Using PBEsol in Quantum ESPRESSO, candidates from 16 films that contain cadmium are calculated in turn to find a work function of 4.708 eV, within 0.060 eV. Each candidate and its mean nearest-neighbour distance, computed earlier:

```
candidate,crystal structure,film,mean nearest-neighbour distance (Å)
ScCd3(0001),P6_3/mmc,4.8 Å,2.93
Zn2InCdPt4(110),–,"8 Å, In at the surface",2.66
Mg2ZnCdO4(11-20),R-3m,4.6 Å,2.07
CdNiHg2Pb2(11-20),R-3m,7.0 Å,2.68
Li2Cd3Au5(11-20),–,"8 Å, Li at the surface",2.77
CdAg3(100),Pnnm,10.0 Å,2.85
Cd2SeS(11-20),R-3m,5.9 Å,2.69
Mg2CdAu(110),Heusler,7.1 Å,2.84
LiCdCu2(10-10),P6_3/mmc,3.7 Å,2.46
ScCd(110),CsCl type,12.3 Å,3.00
Mg3Zn2CdO6(10-10),–,"10 Å, Cd at the surface",2.06
Sc4CdPb(11-20),P-6m2,5.0 Å,3.00
La2CdHg(110),–,"11 Å, Hg at the surface",3.25
Nb3Cd2(001),–,"8 Å, Cd at the surface",2.86
Cd3Os4Si3(100),C2/m,14.0 Å,2.51
LiCd(10-10),R-3m,3.5 Å,2.84
```

The choice follows earlier results for films that contain cadmium: those with a larger mean nearest-neighbour distance mostly have a smaller work function.

First candidate: ScCd(110), with a work function of 3.940 eV. To raise the result, the next crystal has a smaller mean nearest-neighbour distance: Zn2InCdPt4(110), at 2.66 Å. Its calculation gives 4.674 eV. That matches the target of 4.708 eV within the tolerance. Search done after two runs.